For ZnO (wurtzite), we search for the biaxial strain in the (0001) plane that yields a density of 5.70 g/cm³ within 0.01 g/cm³, running PET-MAD-S 1.6 calculations in UPET. We restrict the runs to -1, -0.5, 0, +0.5 and +1 %, and no intermediate settings are computed.

The search starts at 0 %, where the result is 5.73 g/cm³. The search now has a value that is too high. Because stretching a crystal usually lowers its density, it turns to +0.5 %, and this run produces 5.70 g/cm³. This is within the tolerance of the target value, so the search ends.